**Finding the biaxial strain in the (010) plane that gives CoNi3Cu2Sn2 (Pm) a target volume per atom**

Using MACE-MPA-0 in MACE 0.3.16, the biaxial strain in the (010) plane was adjusted from run to run to bring the volume per atom of CoNi3Cu2Sn2 (Pm) to 13.40 Å³, within 0.02 Å³. The available settings are limited to 0, +0.8, +1.6 and +2.4 %.

At 0 %, the starting point, the result is 13.29 Å³. The value so far is too low. Since stretching a crystal usually gives it more volume, the next run used +1.6 %, which gave 13.53 Å³. On a straight-line estimate the target falls at about +0.73 %, so the next run is at the nearest setting, +0.8 %. It gives 13.41 Å³. The value is accepted, being within the tolerance, and the search ends.